### Finding the biaxial strain in the (0001) plane that gives AlN (wurtzite) its target in-plane stress

At which biaxial strain in the (0001) plane does the in-plane stress of AlN (wurtzite) hit 8.740 GPa, within 0.900 GPa? We find out by running PBEsol calculations in GPAW. The choice is restricted to the settings we can actually run, which are -2, -1, +1 and +2 %.

Starting point: -1 %, which gives -4.676 GPa.
So far the result is too low. We know that more stretching needs more tensile stress, so that points to +2 % as the next setting. It gives 8.262 GPa.
Close enough to the target of 8.740 GPa, so we are done after two runs.